The effective hole mass of crystals that contain aluminium and a search for a target value

This search covers 11 crystals that contain aluminium. The target effective hole mass is 0.17 mₑ, with a tolerance of 0.03 mₑ. One candidate at a time is calculated with PBE+D3, using CP2K 2026.2. The geometries come from an earlier relaxation with PBE, a separate method. For each candidate, earlier calculations provide the band gap. The table collects these values.

| candidate | structure | band gap (eV) |
|---|---|---|
| AlGaO3 | R-3c | 2.83 |
| Al2B3PN4 | Imm2 | 0.98 |
| AlGa4In3N8 | Pm | 0.64 |
| AlGa2SbP2 | I-4m2 | 0.45 |
| AlGa5N6 | R3 | 2.09 |
| Al4AsP3 | R3m | 1.39 |
| Al4GaBN6 | Cm | 3.45 |
| AlGaIn2S6 | Cm | 1.06 |
| Al6GaAs6P | Imm2 | 1.44 |
| Al2Ga2Sb3As | C2 | 0.31 |
| AlInS3 | R-3 | 1.22 |

Within crystals that contain aluminium, crystals with a larger band gap mostly show a larger effective hole mass. This comes from earlier results. It guides which candidate we try.

The first candidate is AlGaIn2S6. Its effective hole mass comes out at 1.05 mₑ. This is above the target. A smaller band gap should help. Al2Ga2Sb3As has a band gap of 0.31 eV, and its result is 0.07 mₑ. A straight line through the last two results puts the target at a band gap of about 0.39 eV. Among the remaining candidates, AlGa2SbP2 comes nearest, at 0.45 eV. It gives 0.15 mₑ. The value for AlGa2SbP2 is 0.15 mₑ. This meets the target of 0.17 mₑ.